This entry records a search over biaxial strain in the (001) plane for BaSrTi2O6 (Cm). The target is a minimum direct gap of 2.53 eV, within 0.05 eV, and each run is a PBEsol calculation in VASP 6.6.1. The available runs cover 0, +1.5, +3 and +4.5 % and nothing in between.

I start at 0 % and get 2.29 eV. My first run used a setting at one end of the available range, and the value came out too low. That left only the settings on one side. I ran +3 % next, and it gave 2.68 eV.

From a straight line through the last two runs I expect the target near +1.8 %, so I go to +1.5 %, the closest available. The result is 2.42 eV. I found no setting that works. +1.5 % and +3 % are neighbouring settings, and the target of 2.53 eV lies between their results, but neither result is within the tolerance. The closer one is +1.5 %, at 2.42 eV. A straight line between the two results reaches the target at about +2.1 %.